**Finding the thickness of a film with (001) faces that gives TiSi2 (Cmcm) the wanted surface energy**

The question here is what thickness of a film with (001) faces brings the surface energy of TiSi2 (Cmcm) to 1.86 J/m², to within 0.01 J/m². Calculations with PBEsol in GPAW 26.7.0 answer it. Calculations were possible at 3.6, 5.3, 7.1 and 8.9 Å, and at no other settings.

First run at 8.9 Å: 1.83 J/m².

First run: an extreme setting, and the value is too low. There is nothing further out in that direction, so the search moves the other way. 7.1 Å gives 1.86 J/m². Close enough to the target of 1.86 J/m². Done after two runs.